## Adjustment of biaxial strain in the (0001) plane to set the mean nearest-neighbour distance of Si3N4 (P31c)

This section determines, by PET-OMAD-S calculations in UPET 0.3.1, the biaxial strain in the (0001) plane that brings the mean nearest-neighbour distance of Si3N4 (P31c) to 1.7249 Å within 0.0010 Å. Calculations are available only at the following settings: -1.5, -0.75, 0, +0.75 and +1.5 %.

The search begins at -1.5 %, where the value obtained is 1.7222 Å. Present result: too low. Relevant relation: stretching a crystal usually moves its atoms apart. Next setting: 0 %. Result at 0 %: 1.7331 Å. The runs at -1.5 % and 0 % bracket the target, so -0.75 %, lying between them, is calculated next and gives 1.7285 Å. The search ends without a setting within the tolerance. The neighbouring settings -1.5 % and -0.75 % give results on either side of 1.7249 Å. The nearest result is that of -1.5 %, 1.7222 Å. A straight line between the two results gives the target at approximately -1.18 %.